Adjusting pressure to reach a target lattice parameter a in WMoO6 (P4/mmm)

This search finds the pressure that brings the lattice parameter a of WMoO6 (P4/mmm) to 3.8057 Å, with a tolerance of 0.0040 Å. All runs were done with MACE-MPA-0 in MACE 0.3.16. For this question, the choice is limited to 0, 4, 8 and 16 GPa, since those are the only settings at which runs are possible.

The first run, at 0 GPa, gives 3.8562 Å. The current value is too high, and pressure usually shortens the lattice parameters. This points to 4 GPa as the next setting. The run gives 3.8314 Å. A linear estimate from the last two runs puts the target near 8.1 GPa. We run at 8 GPa, the closest available setting, and get 3.8085 Å. That meets the target within the tolerance, which ends the search after three runs.